Among 9 crystals of space group Cm that contain phosphorus, which one has a minimum direct gap of 1.67 eV (within 0.05 eV)? We compute candidates singly with HSE06@PBE in GPAW. All structures were relaxed with PBE before these calculations. For each candidate, the mean atomic mass is already known:

```
candidate    mean atomic mass (u)
AlIn3P4                      61.9
AlB5P6                       22.2
K4P3Br3                      48.9
Al3In2As3P2                  59.7
In6AsP5                      76.6
Ga6AsP5                      54.0
Al2Ga2As3P                   56.1
Ga5InAs5P                    72.4
Al6AsP5                      32.6
```

We let earlier results guide the choice: for crystals of space group Cm that contain phosphorus, the minimum direct gap is mostly smaller where the mean atomic mass is higher. First we compute K4P3Br3 and find a minimum direct gap of 2.67 eV. We need a higher mean atomic mass and take In6AsP5, with 76.6 u. It returns 0.89 eV. A straight line through the last two results places the target at a mean atomic mass of about 64.5 u. Among the remaining candidates, AlIn3P4 comes nearest, with 61.9 u, and gives 1.65 eV. With this the target 1.67 eV is reached, and this crystal is our answer. The search uses three runs.